For Bi2Te2S (R-3m), the share of Te replaced by Se is sought at which the volume per atom comes to 30.7 Å³, with a tolerance of 0.2 Å³. Each run uses PET-MAD-S 1.6+D3(BJ) as implemented in UPET. The available runs are restricted to the settings 0, 25, 50, 75 and 100 %.

At 0 %, the first run yields 31.3 Å³. Because the initial run was made at the extreme setting and its value was too high, the search could continue in one direction only. At 50 % the value is 29.6 Å³.

From the last two runs, a linear estimate puts the target at approximately 18 %. The next run is therefore at 25 %, the nearest setting available, and gives 30.6 Å³. The value is within the tolerance of the target, so the search stops here, after three runs in total.